Identifying a crystal with the required transverse speed of sound from among crystals of three elements

We require a crystal, from 13 crystals of three elements, whose transverse speed of sound is 3.40 km/s (tolerance 0.20 km/s). Each candidate is calculated in turn with the unnamed plane-wave code at the HISS level.

The following table gives the known mean atomic mass for every candidate.

| candidate | structure | mean atomic mass (u) |
|---|---|---|
| HfTi2C3 | Immm | 51.71 |
| B4AsP3 | Cm | 26.39 |
| Ti2VC3 | Immm | 30.45 |
| Mg2Sc6N | Fm-3m | 36.93 |
| Be4CdTe5 | I-4m2 | 78.65 |
| Zn2SeO | P-4m2 | 56.43 |
| CaGeO3 | cubic perovskite | 32.14 |
| TiPtGe | half-Heusler | 105.19 |
| ZnCd3Te4 | P3m1 | 114.13 |
| BaMgSi3 | I-4m2 | 49.18 |
| MgZnS2 | P3m1 | 38.45 |
| LiGaSe2 | I-42d | 58.65 |
| VSnO4 | Cmmm | 38.94 |

In crystals of three elements, earlier calculations show the transverse speed of sound tending to be lower when the mean atomic mass is higher. Candidates are chosen with this in mind.

The first candidate is Ti2VC3, with a transverse speed of sound of 6.63 km/s.

Being too high, this points towards a higher mean atomic mass. The candidate LiGaSe2, with a mean atomic mass of 58.65 u, gives 2.23 km/s.

From the last two results, a linear estimate puts the target at a mean atomic mass of roughly 51.15 u. Among those left, HfTi2C3 is nearest with 51.71 u. It yielded 5.15 km/s.

The last two results, joined by a straight line, point to a mean atomic mass of about 55.87 u. Zn2SeO, with 56.43 u, is the closest remaining candidate and gives 2.56 km/s.

Outcome: no match found. The guiding rule, taken together with the results so far, places the mean atomic mass of the required crystal between 51.71 u and 56.43 u. No untried candidate lies in that interval. Closest result recorded: Zn2SeO, with 2.56 km/s.